Calculations with PBEsol in the unnamed code are used to search 17 crystals of four elements for a transverse speed of sound of 3.376 km/s, within 0.100 km/s. One candidate is calculated at a time.

The following table summarises the mean nearest-neighbour distance of the candidates, taken from earlier calculations.

| candidate | structure | mean nearest-neighbour distance (Å) |
|---|---|---|
| Nb3Mo3C2N4 | P-3m1 | 2.19 |
| Cd2Si2AsP3 | C2 | 2.34 |
| LiIn2AgS4 | I-4 | 2.45 |
| Mg2Ge2AsP3 | C2 | 2.39 |
| MnCoOsSi | F-43m | 2.49 |
| Sr2ScRuO6 | Fm-3m | 2.11 |
| LiCoIrSi | R-3m | 2.36 |
| Zr2TaNbN4 | P-6m2 | 2.21 |
| CaCdSi2O6 | C2/c | 1.75 |
| ZrNbCN | P3m1 | 2.23 |
| Zn6Te2Se3S | P1 | 2.46 |
| HfSiSn2O8 | Cmmm | 1.92 |
| Mg2ZnHgS4 | I-42m | 2.38 |
| Bi4AsIO4 | C2/m | 2.44 |
| AlGa2Sb2As | C222_1 | 2.53 |
| Ca2Mg4TeS5 | C2/m | 2.66 |
| Mg2BiSb3O12 | Cmm2 | 2.01 |

Among crystals of four elements, a larger mean nearest-neighbour distance has in earlier results mostly gone with a lower transverse speed of sound. The choice of candidates is guided accordingly.

For Mg2ZnHgS4, the first candidate, the calculated transverse speed of sound is 2.228 km/s. To raise the result, the next crystal has a smaller mean nearest-neighbour distance: Sr2ScRuO6, at 2.11 Å. Its calculation gives 4.017 km/s. Using a linear estimate from the last two results, the target corresponds to a mean nearest-neighbour distance of about 2.21 Å. Zr2TaNbN4 is closest with 2.21 Å, and its calculation yields 4.240 km/s. Contrary to the rule of thumb, the result for Zr2TaNbN4 is further from the target than before. This shows that the mean nearest-neighbour distance is not all that matters, and the search goes on. To lower the result, the next crystal has a larger mean nearest-neighbour distance: LiCoIrSi, at 2.36 Å. Its calculation gives 3.390 km/s. This crystal meets the target of 3.376 km/s within the tolerance and is the one sought.